The pressure at which MoC (WC type) attains a prescribed Drude plasma energy

The Drude plasma energy of MoC (WC type) is to be brought to 4.498 eV, within 0.010 eV, by choosing the pressure. Calculations use PBEsol in the unnamed plane-wave code. Only the settings 0, 5, 10, 15 and 20 GPa are available for calculation.

A first calculation at 15 GPa gives 4.451 eV.

The value lies too low. To find which way to go, the next run is at 10 GPa, and it gives 4.402 eV.

Drawing a straight line through the last two runs gives about 19.8 GPa. At 20 GPa, the nearest available setting, the result is 4.499 eV.

The deviation from 4.498 eV is within the tolerance. In total, the search took three runs.

Every run described above appears in the table below, listed in the order it was made.

\begin{tabular}{lr}
\hline
pressure (GPa) & Drude plasma energy (eV) \\
\hline
15 & 4.451 \\
10 & 4.402 \\
20 & 4.499 \\
\hline
\end{tabular}